Among 10 crystals of 5 elements, the one with a shear modulus of 76 GPa, within 1 GPa, is sought. Candidates are calculated one after another with rigid-ion Morse, using LAMMPS 22 Jul 2025. For each candidate, the mean nearest-neighbour distance has been determined in earlier calculations:

| candidate | structure | mean nearest-neighbour distance (Å) |
|---|---|---|
| BaSrZrSnO6 | F-43m | 2.2269 |
| Ba4ZrTiSn2O12 | I4/mmm | 2.2043 |
| Ba2SrZrTi2O9 | P-3m1 | 2.1595 |
| Ca6Ti2CoNiO12 | R32 | 2.0649 |
| BaSr2TiSn2O9 | P-3m1 | 2.1661 |
| Mg3ZnSi2Sn2O12 | R3 | 1.8953 |
| MgZnSi2GeO8 | Cm | 1.7074 |
| BaSrZrTiO6 | P4/nmm | 2.1557 |
| BaSrZrTiO6 | Pmmm | 2.1619 |
| MgSc3ZnAlO8 | R3m | 1.9970 |

In selecting candidates, use was made of the observation that crystals of 5 elements with a larger mean nearest-neighbour distance mostly have a higher shear modulus, according to earlier results. For the first candidate, BaSr2TiSn2O9, the shear modulus comes out as 91 GPa. The value exceeds the target. The next candidate therefore has a smaller mean nearest-neighbour distance: MgSc3ZnAlO8, at 1.9970 Å, which gives 76 GPa. As the result lies within the tolerance, the search ended with this crystal.